## The band gap of crystals of space group F-43m and the selection of a candidate

Among 8 crystals of space group F-43m, one was sought whose band gap came to 3.6 eV, to within 0.1 eV. The candidates were calculated one by one with rSCAN, using VASP. The atomic positions and cells had been relaxed with r2SCAN before the present calculations were made. The values of the mean atomic mass, known in advance for each candidate, are collected below.

```
candidate   mean atomic mass (u)
BaNaNbBiO6                 55.82
ZnIn4CdO8                  54.65
LaNbAlPbO6                 56.20
Ag8S                       99.45
ZnGa4CdO8                  41.76
Sc4ZnCdO8                  34.69
ZnAl4CdO8                  29.55
BaSrZrTiO6                 46.00
```

In choosing among the candidates, use was made of earlier results for crystals of space group F-43m: those with a higher mean atomic mass had mostly shown a smaller band gap.

The first crystal calculated was ZnGa4CdO8. Its band gap came out at 2.6 eV. As the value was below the target, ZnAl4CdO8 was calculated next, having a lower mean atomic mass, 29.55 u. It gave 3.9 eV. By a linear estimate through the last two results, the target lay at a mean atomic mass of about 32.37 u. Of those not yet calculated, Sc4ZnCdO8, at 34.69 u, came closest. It gave 3.6 eV. With this, the crystal in question had been found, and the search concluded.